This search aims to find the biaxial strain in the (001) plane at which BeSO4 (I-4) attains a strain normal to the plane of -0.637 %, to within 0.100 %, using PBEsol calculations in VASP 6.6.1. Runs were possible at -2.4, -1.2, +1.2 and +2.4 % and at no other settings, which limits the question to these points.

The first run, at -2.4 %, gives 1.335 %. The value so far was too high. Because a crystal that is stretched in a plane usually gets thinner across it, the next run used -1.2 %, which gave 0.659 %.

Drawing a straight line through the last two results places the target near +1.1 %. The run at +1.2 %, the nearest possible setting, gives -0.645 %. This meets the target of -0.637 % within the tolerance, and the search stops.

All of these runs are collected in the following table in the order in which they were carried out.

```
strain (%)	normal strain (%)
-2.4	1.335
-1.2	0.659
1.2	-0.645
```